The task is to find which of 15 crystals that contain silicon has a maximum zone-centre phonon frequency without LO shift of 398.46 cm⁻¹, to within 20.00 cm⁻¹. We work through the candidates one by one. The calculations use PET-MAD-S 1.6 in UPET. We already have the bulk modulus for each candidate from earlier calculations. Here they are.

| candidate | bulk modulus (GPa) |
|---|---|
| ZnSiSbAs (I2_12_12_1) | 60 |
| Cd2SiGeO6 (R3) | 186 |
| HgSiSbAs (I2_12_12_1) | 58 |
| SiSn3C (R3m) | 45 |
| W2MoSi5Ge (Fmm2) | 192 |
| SiC (wurtzite) | 206 |
| LaZn2Si2 (Imm2) | 87 |
| TiNbSi2 (R-3m) | 133 |
| Hf4Si3Ge (P2/m) | 118 |
| Si3Ge3N8 (Cc) | 204 |
| TiWSiC (R3m) | 202 |
| TaW3Si6Ge2 (Cm) | 180 |
| Ti4SiC3 (P6_3/mmc) | 191 |
| ZrTi3Si4 (Cc) | 136 |
| MoSiAs (P4/nmm) | 161 |

Earlier results for crystals that contain silicon show a trend. Those with a higher bulk modulus mostly have a higher maximum zone-centre phonon frequency without LO shift. I used this to choose the next candidate.

For W2MoSi5Ge, the first candidate, we get 425.27 cm⁻¹. The result is above the target. The next candidate should have a lower bulk modulus. We choose TaW3Si6Ge2, at 180 GPa. It gives 406.72 cm⁻¹. This is within the tolerance. So this crystal is the one, found after two runs.